**Screening single layers for a target ionisation energy**

Using PW91 in SIESTA, the ionisation energy is calculated for candidates from 13 single layers in turn until one lies within 0.050 eV of 6.429 eV. Earlier calculations give the band gap for every candidate, as shown in the following table.

```
candidate   band gap (eV)
HfPtSe4             0.860
AsI3                2.183
YI3                 2.993
SbI3                2.242
PI3                 2.037
CrCl3               1.765
GaBi2SbTe6          0.337
SnO                 2.049
PtS2                1.784
ZrPtSe4             0.817
HfPt2S6             1.513
PtTe2               0.693
BiI3                2.568
```

Among single layers, a larger band gap has mostly gone with a higher ionisation energy in earlier results. The choice of candidates follows this trend. Starting with HfPt2S6, the result is 6.176 eV. Below target. Next is PtS2, chosen for its larger band gap (1.784 eV), with the result 6.373 eV. To bring the value up, PI3 is calculated next, with a larger band gap of 2.037 eV. It yields 5.817 eV. Against the trend, PI3 moves the result away from the target. The search continues, with band gap treated as a guide rather than a rule. Since the value is below the target, a crystal with a larger band gap is chosen next. This is BiI3 (2.568 eV), which gives 6.432 eV. The result matches the target of 6.429 eV within the tolerance, so this crystal is the one sought.